The aim is to find, among 12 crystals that contain cobalt, a crystal whose bulk modulus is 32 GPa, to within 6 GPa. Candidates are calculated one after the other using MACE-MPA-0 in MACE 0.3.16. Earlier calculations already give the volume per atom for every candidate, as listed here.

| candidate | structure | volume per atom (Å³) |
|---|---|---|
| Fe2CoNi3Pt2 | Pmmm | 12.577 |
| CoNi2 | CdI2 type | 10.967 |
| Zr2InCoAu | Cmmm | 19.191 |
| NbCo2Cu | P4/mmm | 12.985 |
| Gd2Al4Ga4Co | P4/mmm | 18.326 |
| TiNbAl3Co3 | R-3m | 13.612 |
| HfCo3C2 | P6/mmm | 9.460 |
| MgCd2CoO4 | P3m1 | 14.470 |
| NbCo2Ru | P4/mmm | 13.084 |
| CaMg9FeCo | P-6m2 | 21.501 |
| Co2NiCu2 | Imm2 | 11.319 |
| TaAlCo | Cmmm | 14.271 |

In earlier results for crystals that contain cobalt, the ones with a larger volume per atom mostly had a lower bulk modulus. This serves as a guide for the search.

The first candidate is HfCo3C2, and its bulk modulus comes out as 316 GPa. That is above the target. Next comes CaMg9FeCo, with a larger volume per atom of 21.501 Å³, and it gives 35 GPa. That matches 32 GPa within the tolerance, so this crystal is the one sought, found after two runs.